Runs with AM05 in Elk are used to find the pressure at which PbS (rock salt) has a band gap of 0.417 eV, to within 0.010 eV. Before these calculations, the crystal structures were relaxed with r2SCAN. Calculations are available only at the following settings: 0, 1.5, 3 and 4.5 GPa.

The first run, at 1.5 GPa, gives 0.321 eV. The value is too low. As a single run gives no direction, a second is made at 0 GPa, giving 0.411 eV. This is within the tolerance, and the search ends after two runs.